# Which of the single layers has the wanted band gap

This search looks among 11 single layers for a band gap of 5.140 eV, within 0.200 eV, calculating one candidate at a time with LAK in VASP.

The table below lists the mean nearest-neighbour distance of each candidate, taken from earlier calculations.

```
candidate  mean nearest-neighbour distance (Å)
SrBiSe2F                                 2.669
MgCl2                                    2.502
AlGaO3                                   1.829
GaN                                      1.856
HfSe2                                    2.693
BN                                       1.448
ScGe2SbS5                                2.677
AlInO3                                   1.979
SrBiO2F                                  2.279
ZrSiTe                                   2.810
W3MoSe8                                  2.546
```

Earlier results for single layers show that those with a larger mean nearest-neighbour distance mostly have a smaller band gap, and this guides the choice. AlGaO3 is the first candidate. Its band gap is 2.111 eV. Since the result is too low, BN is chosen for its smaller mean nearest-neighbour distance (1.448 Å). It gives 5.059 eV. Here the result falls within the tolerance, identifying this crystal as the one looked for.